### Searching crystals that contain tellurium for a target band gap

To identify which of 9 crystals that contain tellurium has a band gap of 0.457 eV within 0.080 eV, we calculate the candidates one at a time with TM in VASP 6.6.1. All crystal structures are relaxed beforehand with HSE06. We list the known mean atomic mass of all candidates below.

| candidate | structure | mean atomic mass (u) |
|---|---|---|
| CdCu2SiTe4 | I-42m | 97.2 |
| AlGaTeS2 | Pmm2 | 57.7 |
| Sn2Te5 | C2/m | 125.1 |
| GaBiTeO6 | P312 | 55.8 |
| ZnAlSbTe | R3m | 85.4 |
| Sc6TeO12 | R-3 | 31.0 |
| Bi2TeO2 | I4/mmm | 115.5 |
| ZnBeTe2 | I-42d | 82.4 |
| AlCuTe2 | I-42d | 86.4 |

Among crystals that contain tellurium, a higher mean atomic mass mostly goes with a smaller band gap in earlier results. We use this trend to choose the next candidate. The first candidate, AlCuTe2, gives 1.421 eV. This is too high, so we turn to a crystal with a higher mean atomic mass: Bi2TeO2, with 115.5 u, gives 0.000 eV. A linear estimate from the last two points suggests a mean atomic mass near 106.1 u. The closest remaining candidate is CdCu2SiTe4 (I-42m), at 97.2 u, giving 0.603 eV. Search terminated without result. From the results so far and the search rule, the sought crystal should have a mean atomic mass between 97.2 u and 115.5 u. None of the untried candidates falls in this interval. Closest value obtained: 0.603 eV, for CdCu2SiTe4 (I-42m).